Search for a target mean nearest-neighbour distance among crystals of space group Pm

The aim is to find which of 12 crystals of space group Pm has a mean nearest-neighbour distance of 2.5741 Å, within 0.0200 Å. The mean nearest-neighbour distance is calculated for one candidate at a time with rev-vdW-DF2 in VASP 6.6.1.

The table below lists each candidate together with its mean atomic mass, which is already known.

```
candidate	mean atomic mass (u)
NbW3Te8	138.77
Ge4TeSeS2	70.15
Hf2Sn2Se3S5	82.63
GeSb2Te3Se	111.13
MoSn3S8	59.05
Mo4Te3Se3O2	86.29
GaIn7Te4Se4	106.23
TiSnTe2Se2	96.62
Nb3Co3Si2GeSn	70.30
MoSn3Te2Se6	98.43
W4As4I3Br	124.64
Mo4Te3Se3SO	87.63
```

Earlier results for crystals of space group Pm show that a higher mean atomic mass mostly goes with a larger mean nearest-neighbour distance. This tendency guided the choice of candidates. The first candidate is TiSnTe2Se2, with a calculated mean nearest-neighbour distance of 2.6679 Å. Since the result is too high, Hf2Sn2Se3S5 is chosen next for its lower mean atomic mass of 82.63 u. Its calculated value is 2.5854 Å. As the result lies within the tolerance, the search ended with this crystal.